### Target minimum direct gap for SiGeSn2O8 (Pm): search over biaxial strain in the (001) plane

This search targets a minimum direct gap of 1.57 eV, within 0.02 eV, for SiGeSn2O8 (Pm), varying the biaxial strain in the (001) plane. All runs use PBEsol in VASP. Runs can be performed at -1.5, -0.75, 0, +0.75 and +1.5 %, and at no other setting.

The first run, at 0 %, gives 1.48 eV. Being too low, and with the direction not yet known from one run, the result calls for a second run at +1.5 %. This gives 1.31 eV. From a straight line through the two latest runs, the target lies at about −0.79 %. The nearest setting available is −0.75 %. It gives 1.57 eV. The result agrees with the target of 1.57 eV within the tolerance, so no further runs were made.